Finding the share of Bi replaced by Sb that gives Nb3Bi (Pm-3n) a chosen volume per atom

At which share of Bi replaced by Sb does the volume per atom of Nb3Bi (Pm-3n) reach 18.96 Å³? We allow a tolerance of 0.04 Å³ and find the answer with r2SCAN calculations in VASP. It helps to know from the start that runs are possible only at 0, 25, 50, 75 and 100 % and at no setting in between.

As a starting point we choose 100 %, and the calculation gives 18.38 Å³. With 75 %, the next run gives 18.57 Å³. We chose this setting because the first run, made at one end of the range, gave a value that was too low, which leaves only the settings on one side. A straight line through the last two runs reaches the target at about 24 %. The nearest setting available is 25 %, and it gives 18.96 Å³. That result lies within the tolerance, and we can stop here. The search took three runs.